Target: a mean nearest-neighbour distance of 2.3727 Å for GaAlP2 (P-4m2), within 0.0030 Å. Setting varied: share of Al replaced by Sc. Method: PBEsol in SIESTA 5.4.2. Values are available at 0, 25, 50, 75 and 100 %. Other settings have no entries.

Run 1 is at 75 %. The result is 2.4119 Å.

Too high. A single run gives no direction, so we try 100 %. The result is 2.4405 Å.

Drawing a straight line through the last two results puts the target near 41 %. The closest setting we can use is 50 %. The result is 2.4003 Å.

The last two runs give a linear estimate of about 16 %. The next run is at 25 %, the nearest available setting. It gives 2.3872 Å.

The last step went the right way but not far enough. The next run is at 0 %, further on. It gives 2.3733 Å.

That is within the tolerance. In total the search took five runs.